Which pressure gives MnCdPb2O4 (P4/mmm) a mean nearest-neighbour distance of 2.20 Å? We accept any result within 0.01 Å. To find out, we run PBE calculations in VASP. Keep in mind that only a few settings are available. They are 0, 4, 8 and 12 GPa.

The first run is at 8 GPa. It gives 2.13 Å.

The current value is too low. Here the physics helps, since pressure usually brings the atoms closer together. The next setting is therefore 4 GPa. It gives 2.16 Å.

Let us use a straight line through the last two results. It suggests about −1.3 GPa. The closest setting we can run is 0 GPa. The result there is 2.20 Å.

We are done. The run at 0 GPa gives 2.20 Å, close enough to 2.20 Å. In total we needed three runs.

For reference, the following table collects all the runs in the order we made them.

| pressure (GPa) | mean nearest-neighbour distance (Å) |
|---|---|
| 8 | 2.13 |
| 4 | 2.16 |
| 0 | 2.20 |